### Finding the shear strain between [001] and [100] at which ZrTiPb2O6 (Pmm2) reaches a target band gap

For ZrTiPb2O6 (Pmm2), we look for the shear strain between [001] and [100] that gives a band gap of 2.500 eV within 0.010 eV. Each run is a calculation with PBE in GPAW 26.7.0. Each run must use one of the following settings: 0, +1.5, +3 and +4.5 %.

The first run, at 0 %, gives 2.355 eV.

An extreme setting was tried first. Its result falls short of the target, which leaves settings on one side only. Next: +3 %, with 2.499 eV.

With this value the target of 2.500 eV is met within the tolerance, and the search is finished.